Which of 15 crystals of space group P31m that contain carbon had a band gap of 1.7 eV, within 0.1 eV? To find out, we calculated the band gap of one candidate at a time, using PBEsol in VASP 6.6.1.

The table below lists the mean atomic mass of each candidate, which was already known before the search.

\begin{tabular}{lr}
\hline
candidate & mean atomic mass (u) \\
\hline
Hf3WMo2C3N3 & 82.44 \\
AlIn2Si3C3N3 & 34.91 \\
Ge5SnC6 & 46.16 \\
Zr2Hf3TiC3N3 & 70.32 \\
TaVCN & 64.48 \\
GeSn5C6 & 61.52 \\
Si5GeSn3C9 & 37.63 \\
Zr3Hf3CN5 & 74.27 \\
TiW3Si2C6 & 60.64 \\
Zn3SiGe2C3S3 & 41.81 \\
Ge18SnC5 & 61.92 \\
ZrHf3Ti2C3N3 & 66.71 \\
Zn3Si2GeC3S3 & 38.10 \\
Si3Ge2PbC6 & 42.40 \\
Si5PbC6 & 34.97 \\
\hline
\end{tabular}

Our choice was guided by earlier results for crystals of space group P31m that contain carbon. In those, a higher mean atomic mass had mostly come with a smaller band gap.

We began with Zr2Hf3TiC3N3 and obtained a band gap of 0.0 eV.

Too low. We moved to a crystal with a lower mean atomic mass and chose Si3Ge2PbC6, at 42.40 u. Its result was 1.7 eV.

Since this matched the target of 1.7 eV closely enough, we had found the crystal we wanted.